The task is to find the biaxial strain in the (001) plane at which WMo3Se4S4 (Pm) has a mean nearest-neighbour distance of 2.454 Å, within 0.001 Å. Calculations with rev-vdW-DF2, run in VASP 6.6.1, provide the answer. The available runs cover -2, -1, 0, +1 and +2 % and nothing in between.

The first run, at −1 %, gives 2.448 Å. The value so far is too low. Since stretching a crystal usually moves its atoms apart, the next setting to try is +1 %, which gives 2.461 Å. Drawing a straight line through the last two points puts the target near −0.1 %. The closest setting we can use is 0 %, and it yields 2.454 Å. This lies close enough to the target to end the search.